# Search over pressure for a chosen lattice parameter c of NbSiAs (P4/nmm)

PBE calculations in GPAW 26.7.0 are used to find the pressure at which NbSiAs (P4/nmm) has a lattice parameter c of 7.920 Å, to within 0.005 Å. Only the settings 0, 2, 4 and 6 GPa are open for runs.

At 0 GPa the calculation gives 7.955 Å.

The value so far is too high. Since pressure usually shortens the lattice parameters, the next setting is 2 GPa, which gives 7.923 Å. That is near enough to 7.920 Å, so the search ends after two runs.